Goal: find the share of N replaced by C at which the mean nearest-neighbour distance of ZrN (rock salt) equals 2.3270 Å to within 0.0030 Å. Method: PET-OMAD-S calculations in UPET 0.3.1. Runs can be done at 0, 12.5, 50, 87.5 and 100 %, and at no other setting.

Starting at 12.5 %, the calculation gives 2.2783 Å.

Too low. A single run does not say which way to change the setting, so the next run is at 87.5 %. It gives 2.3258 Å.

No further runs are needed, because this value is within the tolerance. In total, the search took two runs.